To find which of 10 crystals that contain cadmium had a transverse speed of sound of 2.3 km/s (tolerance 0.1 km/s), I calculated the transverse speed of sound candidate by candidate using UPET with PET-MAD-S 1.6. The mean atomic mass of each candidate was already known and is listed below.

| candidate | structure | mean atomic mass (u) |
|---|---|---|
| CdSnPbTe3 | P3m1 | 136.9 |
| Mg2ZnCd2HgTe6 | C2 | 108.8 |
| MgCdHgTe3 | P3m1 | 120.0 |
| ZnCdSi2As4 | I-4 | 66.7 |
| Zn3CdHgPbSe6 | Cm | 99.2 |
| Zn3CdSeS3 | Amm2 | 60.5 |
| CaCd2As2 | P-3m1 | 82.9 |
| Mg2Cd4Se3S3 | P3m1 | 69.3 |
| ZnCd3Te4 | Pm | 114.1 |
| ZnCdHg2SeS3 | Pmm2 | 94.3 |

In earlier results for crystals that contain cadmium, the transverse speed of sound was mostly lower when the mean atomic mass was higher, which I used to pick the next candidate.

1. My first pick was Mg2ZnCd2HgTe6, with a result of 1.6 km/s.
2. The result fell short, so the next pick was ZnCdSi2As4, which has a lower mean atomic mass (66.7 u). That gave 2.8 km/s.
3. A straight line through the last two results put the target at a mean atomic mass of about 84.2 u. Of the crystals left, CaCd2As2 came nearest (82.9 u), and it gave 2.3 km/s.

Since that was close enough to 2.3 km/s, this crystal was the one sought.